Among 8 crystals of space group P4/mmm that contain tin, which one has a density of states near the Fermi level of 0.42 states/eV per atom, to within 0.01 states/eV per atom? Each candidate is calculated in turn with PBEsol, using Quantum ESPRESSO.

The following table gives the mean nearest-neighbour distance for each candidate, as found in earlier calculations.

| candidate | mean nearest-neighbour distance (Å) |
|---|---|
| ZnCdSn2O4 | 2.38 |
| Cd3SnTe4 | 2.99 |
| HgSnTeSe | 2.95 |
| Cd3SnS4 | 2.68 |
| CaHfAg2Sn4 | 3.08 |
| SnPbSeO2 | 2.35 |
| La6ZnSnC2 | 2.77 |
| Cd3SnSe4 | 2.80 |

Among crystals of space group P4/mmm that contain tin, a larger mean nearest-neighbour distance has mostly gone with a higher density of states near the Fermi level in earlier results. This helps us decide which candidate to try.

1. For Cd3SnSe4, the first candidate, the calculated density of states near the Fermi level is 0.16 states/eV per atom.
2. Too low. A larger mean nearest-neighbour distance should help, so CaHfAg2Sn4 is next, with a mean nearest-neighbour distance of 3.08 Å. It gives 0.42 states/eV per atom.

That is within the tolerance, so the search ends here after two runs.